This workflow searches 9 crystals that contain gallium for a minimum direct gap of 1.521 eV, accepting results within 0.090 eV. Each candidate is calculated in turn with r2SCAN in GPAW 26.7.0. The crystal structures were relaxed beforehand with PBE. The mean atomic mass of each candidate is already known and is listed below.

| candidate | structure | mean atomic mass (u) |
|---|---|---|
| Al2Ga3InP6 | Pm | 47 |
| Sc5Ga2N7 | C2/m | 33 |
| GaCuAsBr | I2_12_12_1 | 72 |
| Al2GaP3 | Cm | 36 |
| GaP | R-3m | 50 |
| GaInAsP | Pmm2 | 73 |
| Ga5SbP4 | Imm2 | 59 |
| Ga2O3 | C2/m | 37 |
| YAlGa4N6 | Cm | 40 |

Among crystals that contain gallium, a higher mean atomic mass has mostly gone with a smaller minimum direct gap in earlier results. The search uses this to decide which candidate to try.

We begin with Ga5SbP4, which gives 0.952 eV. The result lies below the target. We therefore move to a lower mean atomic mass and try Al2Ga3InP6 (47 u), which gives 1.848 eV. Linear estimate for the mean atomic mass at the target: about 51 u. Nearest remaining candidate: GaP, at 50 u, giving 1.530 eV. This is the crystal the search was looking for, so it ends here.